Target volume per atom: a search among crystals that contain fluorine

The task is to find a crystal with a volume per atom of 25.17 Å³, within 0.60 Å³, among 9 crystals that contain fluorine. Calculations run one by one with PBE in VASP 6.6.1.

Each candidate's mean atomic mass is known in advance:

```
candidate,mean atomic mass (u)
MoF2 (R3m),44.65
Zr3F2 (P6/mmm),62.33
Si3F2 (P-3m1),24.45
SiF (P4mm),23.54
HoAuF4 (F222),72.98
La2AlF (P6/mmm),80.95
Ge5F (F-43m),63.69
Nd2Hf2F (P4/mmm),132.89
GdYF (P-6m2),88.38
```

Known trend for crystals that contain fluorine: mean atomic mass and volume per atom mostly rise together. The choice of candidates follows this.

The first candidate is Ge5F. Its volume per atom comes out as 18.98 Å³.

The value is too low, so the search moves to a higher mean atomic mass. GdYF has 88.38 u, and its result is 27.39 Å³.

By a straight line through the last two points, the target lies at a mean atomic mass of about 81.86 u. The next pick is La2AlF (80.95 u), which gives 24.87 Å³.

This is the crystal the search was for. The search ends.